LaNi2Sn2 (I4/mmm): setting the mean nearest-neighbour distance by pressure

For LaNi2Sn2 (I4/mmm), the pressure is varied until the mean nearest-neighbour distance reaches 2.626 Å, within 0.002 Å. Each value comes from LDA in VASP 6.6.1. Settings available for runs: 0, 2, 4 and 8 GPa. Intermediate values are not covered.

The first run, at 0 GPa, gives 2.652 Å.

So far the result is too high. It is known that pressure usually brings the atoms closer together, so 4 GPa is the next setting to try. It gives 2.625 Å.

This is within the tolerance, so the search ends.